The search looks among 8 crystals of two elements for one with an effective hole mass of 1.2 mₑ, within 0.1 mₑ. Candidates are calculated one by one with GLLB-SC in GPAW. Structures used here come from an earlier relaxation with r2SCAN. The table lists the band gap of each candidate from earlier calculations.

```json
[
  {"candidate": "SrS", "structure": "rock salt", "band gap (eV)": 5.01},
  {"candidate": "MgS", "structure": "rock salt", "band gap (eV)": 5.39},
  {"candidate": "BaS", "structure": "rock salt", "band gap (eV)": 4.55},
  {"candidate": "NaBr", "structure": "rock salt", "band gap (eV)": 7.88},
  {"candidate": "GeTe", "structure": "R3m", "band gap (eV)": 0.88},
  {"candidate": "CaS", "structure": "rock salt", "band gap (eV)": 4.72},
  {"candidate": "ZnTe", "structure": "zinc blende", "band gap (eV)": 1.96},
  {"candidate": "AlSb", "structure": "wurtzite", "band gap (eV)": 1.90}
]
```

For crystals of two elements, earlier results link the band gap to the effective hole mass: where the band gap is larger, the effective hole mass is mostly larger. The choice of candidates follows this.

First, AlSb is calculated: 0.3 mₑ.

Since the value is below the target, MgS is chosen for its larger band gap of 5.39 eV. Its result is 0.6 mₑ.

The target lies above this value, so NaBr, at a larger band gap of 7.88 eV, is calculated next: 1.2 mₑ.

The search ends with this crystal, which meets the target of 1.2 mₑ after three runs.